Which of 14 crystals that contain titanium has a formation energy of -1.6582 eV/atom, to within 0.1000 eV/atom? To answer this, the formation energy is calculated for one candidate at a time, with HSE06 in the unnamed plane-wave code.

Earlier calculations give the volume per atom for every candidate, as set out in the following table.

```
candidate    structure  volume per atom (Å³)
MgZrTiO5        Cmc2_1                12.326
Ti6AlSnC2        Fm-3m                14.560
Ti3Mo2            R-3m                16.172
TiTaNb2C4         P3m1                12.567
Mg2Zr3TiO10         Cm                12.870
Ti7NbC4            R3m                13.285
TiMoN             Imma                11.757
HfTi2C3           Immm                10.861
HfTi2NbN4       P4/mmm                10.307
TiNbAl4           Amm2                15.805
ZrTiO2            P321                11.482
TiV2N           P4/nmm                11.427
TiMnIrGe         F-43m                13.223
Sr2Ti2O5        P4/mmm                12.929
```

Earlier results for crystals that contain titanium show that those with a larger volume per atom mostly have a higher formation energy. This guides the choice of the next candidate.

For the first candidate, Ti3Mo2, the formation energy comes out at -0.0891 eV/atom. That is too high, so the next candidate is a crystal with a smaller volume per atom: Ti7NbC4, whose volume per atom is 13.285 Å³. It gives -0.7771 eV/atom. Since the value exceeds the target, the next candidate should have a smaller volume per atom. This is TiMoN, at 11.757 Å³, which yields -0.8510 eV/atom. As the result lies above the target, the next choice is HfTi2NbN4, with a smaller volume per atom of 10.307 Å³. It gives -1.6008 eV/atom. The result fits the target, so this is the crystal in question. In all, four runs were made.